This part of the data set asks at which biaxial strain in the (0001) plane the band gap of Al4In4Sb3AsP4 (R3m) reaches 0.729 eV, within 0.005 eV. The answer comes from calculations with HSE06@PBE in GPAW 26.7.0. Structural relaxation was done beforehand with PBE, and the values here were calculated on those structures. The settings covered by the runs are -1, -0.5, 0, +0.5 and +1 %. No other settings can be checked with this data.

The search starts at 0 %, where the result is 0.792 eV. Since the value is too high and the direction is not yet known, a second run is made at +0.5 %. The result is 0.763 eV.

A straight line through the last two runs reaches the target at about +1.09 %. The nearest available setting is +1 %, which gives 0.727 eV. Since this falls within the tolerance, the search is complete.